### The volume per atom of VO2 (I4/mmm) as a function of the biaxial strain in the (100) plane

In this section I look for the biaxial strain in the (100) plane that brings the volume per atom of VO2 (I4/mmm) to 24.380 Å³, within 0.010 Å³, with calculations done in MACE at the MACE-MPA-0 level. Only the settings -1, -0.5, 0, +0.5 and +1 % were available for the runs.

At 0 %, the first calculation gives 24.454 Å³. It is known that stretching a crystal usually gives it more volume. As the current value was too high, this pointed towards -1 %, and that run returned 24.362 Å³. The target lies between the results at -1 % and 0 %, so the next run was made at -0.5 %, between the two, and it gives 24.411 Å³. Neither -1 % nor -0.5 % meets the tolerance, although the target of 24.380 Å³ lies between their results and the two settings are neighbours. The closest result is 24.362 Å³, from -1 %. Drawing a straight line between both results gives about -0.82 % for the target.